The question addressed here is at which biaxial strain in the (0001) plane the volume per atom of Al (P6_3/mmc) reaches 16.31 Å³, within 0.02 Å³, and calculations with GPAW 26.7.0 at the r2SCAN level are used to answer it. It should be kept in mind that the available settings are limited to 0, +0.75, +1.5 and +2.25 %.

The first run, at 0 %, gives 15.99 Å³. The result so far was too low, and since stretching a crystal usually gives it more volume, the next run used +1.5 %, which gave 16.31 Å³. As this result falls within the tolerance around the target of 16.31 Å³, the search stopped at this point.